## Finding the right strain along [001] under uniaxial stress for the transverse strain of CuO (P4_2/mmc)

In this part we want to find the strain along [001] under uniaxial stress at which the transverse strain of CuO (P4_2/mmc) reaches 0.7 %, within 0.1 %. To answer this we ran calculations with PBE in VASP. Our choice was restricted to the settings we could actually run, which were -1.5, -0.75, +0.75 and +1.5 %.

The first run, at +0.75 %, gives −0.3 %.

Our current value is too low. From physics we expect that a crystal that is stretched in one direction usually shrinks across it. Following that, we chose −1.5 %, and it gave 0.7 %. We stopped here, since this result is within the tolerance. In total the search took two runs.